# Sifting through crystals that contain titanium for a given maximum zone-centre phonon frequency without LO shift

Among 12 crystals that contain titanium, the aim is one with a maximum zone-centre phonon frequency without LO shift of 213 cm⁻¹, give or take 20 cm⁻¹. The maximum zone-centre phonon frequency without LO shift is calculated with r2SCAN in the unnamed code for one candidate after another. For every candidate, the mean nearest-neighbour distance is known from previous calculations:

```
candidate,mean nearest-neighbour distance (Å)
TiWN2 (P-6m2),2.15
Ti2CrPt (Heusler),2.66
Ba2TiTaO6 (Fm-3m),2.19
Ti3AlC (Pm-3m),2.26
TiGeN2O (Cc),1.80
Ca2TiSnO6 (Pmm2),2.02
TiAu4 (I4/m),2.81
Ti2NbPt (Heusler),2.74
TiTaMoP3 (P3m1),2.48
TiPd (Pmma),2.72
Ti3NbN4 (Pm-3m),2.14
ZrTiCo2Bi2 (P-4m2),2.63
```

Guided by earlier results for crystals that contain titanium, the search relies on the finding that those with a larger mean nearest-neighbour distance mostly show a lower maximum zone-centre phonon frequency without LO shift.

1. To begin, TiGeN2O is calculated. Its maximum zone-centre phonon frequency without LO shift is 894 cm⁻¹.
2. Too high, then. Next is Ti2CrPt, whose mean nearest-neighbour distance of 2.66 Å is larger, and it yields 282 cm⁻¹.
3. Joining the last two results with a straight line points to a mean nearest-neighbour distance of roughly 2.76 Å. That makes Ti2NbPt, with 2.74 Å, the next choice. It returns 245 cm⁻¹.
4. Going by a straight line through the last two results, the target should sit at a mean nearest-neighbour distance of about 2.81 Å. Next comes TiAu4 (2.81 Å), giving 202 cm⁻¹.

This is the crystal the search was looking for, found after four runs.